# Search among crystals that contain aluminium for a given formation energy

Candidates are drawn from 10 crystals that contain aluminium, and for each in turn the formation energy is calculated with PBEsol in VASP. The aim is a value of -0.305 eV/atom, within 0.030 eV/atom. Earlier calculations give the volume per atom of every candidate, as set out in the following table.

```json
[
  {"candidate": "LaAl3Pd2", "structure": "P6/mmm", "volume per atom (Å³)": 18.208},
  {"candidate": "Al7Cu2Ru5", "structure": "P4/mmm", "volume per atom (Å³)": 13.111},
  {"candidate": "Al3CoNiRu", "structure": "P-3m1", "volume per atom (Å³)": 12.079},
  {"candidate": "YAl2Ru3", "structure": "P6/mmm", "volume per atom (Å³)": 16.547},
  {"candidate": "AlGa4P4N", "structure": "R3m", "volume per atom (Å³)": 18.106},
  {"candidate": "Zr4Al2CO", "structure": "P312", "volume per atom (Å³)": 16.341},
  {"candidate": "ScAlGa3InN6", "structure": "R3", "volume per atom (Å³)": 12.274},
  {"candidate": "MgAl2O4", "structure": "R3m", "volume per atom (Å³)": 9.452},
  {"candidate": "Al2GaIn5Sb5P3", "structure": "Pm", "volume per atom (Å³)": 28.816},
  {"candidate": "Al6Sb2As3P", "structure": "Cm", "volume per atom (Å³)": 24.444}
]
```

Within crystals that contain aluminium, earlier work shows that a higher formation energy is mostly found together with a larger volume per atom, and candidates are chosen accordingly.

Starting with MgAl2O4, one obtains -3.044 eV/atom. The result falls short of the target. The next candidate is therefore Al2GaIn5Sb5P3, whose volume per atom is larger at 28.816 Å³, and it yields -0.108 eV/atom. The result exceeds the target. The next candidate is therefore LaAl3Pd2, whose volume per atom is smaller at 18.208 Å³, and it yields -0.845 eV/atom. A straight line through the last two results puts the target at a volume per atom of about 25.980 Å³. Of the candidates left, Al6Sb2As3P comes nearest (24.444 Å³), and it gives -0.322 eV/atom. The result falls within the tolerance of the target, so this is the crystal being sought.